We look for the share of Ga replaced by Al at which Ga2O3 (C2/m) has a volume per atom of 9.810 Å³. A deviation of up to 0.060 Å³ is accepted. Each run is a WC calculation with SIESTA 5.4.2. Runs are only possible at 0, 25, 50, 75 and 100 %.

The first run, at 25 %, gives 10.352 Å³.

The value is above the target. To find the direction, a second run is made at 50 %. The result is 10.198 Å³.

We moved in the right direction but fell short. So we go on to 75 %. The result is 9.838 Å³.

This value is close enough to the target of 9.810 Å³. The search took three runs.